Calculations with HSE06 in the unnamed code are made for one candidate at a time to find which of 13 crystals that contain strontium has a formation energy of -0.75 eV/atom to within 0.10 eV/atom. For guidance, the mean atomic mass of each candidate is known and tabulated here.

```
candidate             mean atomic mass (u)
BaSrCu2Ge6 (Amm2)                     78.8
SrNiO2 (Cmcm)                         44.6
SrReF6 (R-3m)                         48.5
BaSrHf2O6 (Imm2)                      67.8
SrGeF6 (Fm-3m)                        34.3
SrCd2O3 (Cmmm)                        60.1
Ba2SrCaCu4Bi4 (C2/m)                 124.4
SrMnWO6 (P312)                        46.9
SrPb3O4 (I4mm)                        96.7
SrPtAs (P6_3/mmc)                    119.2
Sr2ScRuO6 (Fm-3m)                     41.7
Sr2MgSb2 (Cmc2_1)                     88.6
SrRhAs (P6_3/mmc)                     88.5
```

Earlier results for crystals that contain strontium show that those with a higher mean atomic mass mostly have a higher formation energy. This guides the choice of candidates.

Starting with SrPtAs, the calculated formation energy is -1.14 eV/atom. Since the result is below target, Ba2SrCaCu4Bi4 is chosen for its higher mean atomic mass of 124.4 u. It gives -0.69 eV/atom. The search ends here with this crystal. Total: two runs.